Calculations with r2SCAN in the unnamed plane-wave code are used to find at which shear strain between [001] and [110] the minimum direct gap of MgSe (zinc blende) comes to 3.321 eV, within 0.007 eV. The choice of setting is limited to 0, +1.12, +2.25 and +3.38 %.

The search begins at 0 %, which gives 3.334 eV.

The first run was at an end of the available range, and the result came out too high. This leaves settings on one side only. The next choice is +1.12 %, which gives 3.298 eV.

No available setting meets the target. The results for the neighbouring settings 0 % and +1.12 % bracket 3.321 eV, but both lie outside the tolerance. 0 % comes closest, at 3.334 eV. Between the two, a straight line gives about +0.4 %.